Runs with PBEsol in Quantum ESPRESSO determine at which biaxial strain in the (001) plane the density of ZrHfW2Mo2 (Imm2) equals 12.625 g/cm³, within 0.010 g/cm³. For this question, the workflow performs runs at 0, +0.75, +1.5 and +2.25 % and at no intermediate setting.

The search begins at 0 %, with a result of 12.881 g/cm³. The value so far is too high. Since stretching a crystal usually lowers its density, the search moves to +1.5 %, which gives 12.710 g/cm³. A straight line through the two latest results meets the target near +2.25 %, so the next run uses +2.25 % and returns 12.629 g/cm³. The result matches the target of 12.625 g/cm³ within the tolerance, and the search stops after three runs.

For reference, the following table lists the runs described above in chronological order.

\begin{tabular}{lr}
\hline
strain (\%) & density (g/cm³) \\
\hline
0 & 12.881 \\
1.5 & 12.710 \\
2.25 & 12.629 \\
\hline
\end{tabular}